## Adjustment of the biaxial strain in the (0001) plane for a chosen minimum direct gap of ZnS (P6_3mc)

This section determines the biaxial strain in the (0001) plane at which ZnS (P6_3mc) has a minimum direct gap of 2.759 eV, to within 0.020 eV, using mBEEF calculations in VASP. The crystal structures were relaxed beforehand with a different method, PBEsol. I could run the calculations only at the following settings: 0, +1.2, +2.4 and +3.6 %.

The first run, at 0 %, gave 3.132 eV. At the extreme setting used first, the result came out too high. This left settings on one side only, and the following run, at +1.2 %, gave 3.034 eV. A linear estimate from the last two results puts the target near +4.6 %. I used the closest available setting, +3.6 %, which gave 2.762 eV. The result meets the target of 2.759 eV within the tolerance, which ended the search after three runs.